# Finding the biaxial strain in the (0001) plane at which Al4In4Sb3AsP4 (R3m) reaches a target volume per atom

Calculations with r2SCAN in the unnamed plane-wave code were used to determine the biaxial strain in the (0001) plane at which Al4In4Sb3AsP4 (R3m) attains a volume per atom of 26.87 Å³, within 0.04 Å³. Only the settings -1, -0.5, 0, +0.5 and +1 % are accessible in the present set of runs.

At −0.5 %, the initial calculation yields 26.45 Å³.
At this stage the result was too low. It is known that stretching a crystal usually gives it more volume, so 0 % was chosen next, giving 26.64 Å³.
From a straight line through the two most recent points, the target lies at roughly +0.61 %. At +0.5 %, the closest setting available, we obtain 26.84 Å³.
This lies within the tolerance, and the search for 26.87 Å³ ended after three runs.

The runs described above are listed below in the order in which they were performed.

| strain (%) | volume per atom (Å³) |
|---|---|
| −0.5 | 26.45 |
| 0 | 26.64 |
| 0.5 | 26.84 |